The question here is which share of Te replaced by S gives Cd2TeSe (R3m) a lattice parameter b of 4.448 Å, within 0.010 Å. We calculate the lattice parameter b with PET-OMAD-S, using UPET. The calculations are possible at 0, 33.3, 66.7 and 100 % and at no other setting.

The first run, at 33.3 %, gives 4.369 Å. The value lies below the target. Since a single run does not tell us the direction, we try 100 % next and obtain 4.206 Å. The last two runs suggest, by a straight line, that the target lies at about 1 %. We therefore run at 0 %, the closest available choice, and get 4.442 Å. The search stops here, with three runs in total, because this value matches 4.448 Å closely enough.